Which of 11 crystals of space group R3c has a shear modulus of 72 GPa, to within 3 GPa? To find out, the shear modulus is calculated for one candidate at a time with SevenNet-l3i5 in SevenNet.

The table that follows sets out the volume per atom for each candidate, taken from earlier calculations.

| candidate | volume per atom (Å³) |
|---|---|
| ZrZnO3 | 12.188 |
| Au3AsSe3 | 24.717 |
| CoNiO3 | 9.197 |
| HfZnO3 | 11.887 |
| HfNiO3 | 11.429 |
| AlGaO3 | 9.376 |
| YTiO3 | 12.223 |
| ScInO3 | 12.604 |
| ZnSiO3 | 8.728 |
| YGaO3 | 11.779 |
| TiAlO3 | 9.734 |

Earlier results for crystals of space group R3c show that those with a larger volume per atom mostly have a lower shear modulus, which helps to guide the choice.

The search opens with TiAlO3, and the result is 80 GPa.

Too high, so we turn to a larger volume per atom, choosing HfNiO3 (11.429 Å³), which gives 71 GPa.

This crystal is the one the search set out to find.